Volume per atom of NiB (Cmcm) as a function of biaxial strain in the (100) plane

The question is at which biaxial strain in the (100) plane the volume per atom of NiB (Cmcm) comes to 7.70 Å³ to within 0.01 Å³. It is answered by calculations with PET-OMAD-S in UPET. No setting other than -2.4, -1.6, -0.8 and 0 % can be used in the runs.

At 0 % the first result is 7.85 Å³. The current result is too high. It is known that stretching a crystal usually gives it more volume, so the search moves to −1.6 %, where the value is 7.76 Å³. Drawing a straight line through the two latest results puts the target near −2.67 %, so the next run is at −2.4 %. It gives 7.70 Å³. With this result inside the tolerance, the search is concluded.